### Finding the biaxial strain in its plane that gives WMoSe2S2 (single layer) a target band gap

Target: a band gap of 1.879 eV ± 0.006 eV for WMoSe2S2 (single layer). The setting varied is biaxial strain in its plane, and each run is an r2SCAN calculation in VASP. Structures were taken as relaxed with PBEsol prior to the calculations reported here. The available settings are limited to -0.8, 0, +0.8 and +1.6 %.

The search begins at −0.8 %, which yields 1.890 eV. The first run used a setting at one end of the available range, and its value was too high. Only settings on one side therefore remain, and the next is 0 %, which gives 1.876 eV. As this is close enough to the target of 1.879 eV, no further runs were needed.